In this exercise we ask at which biaxial strain in the (0001) plane the density of HgCdTe2 (P3m1) reaches 6.925 g/cm³, within 0.020 g/cm³. We answer it with PET-OMat-S+D3(BJ) calculations in UPET. The available settings are limited to -2, -1, 0, +1 and +2 %.

Our first try is at 0 %, and it comes out at 6.750 g/cm³. So far the result is too low. Here it helps that stretching a crystal usually lowers its density. Following that, we move to -2 %, which gives 6.914 g/cm³. We are within the tolerance now, and the search stops.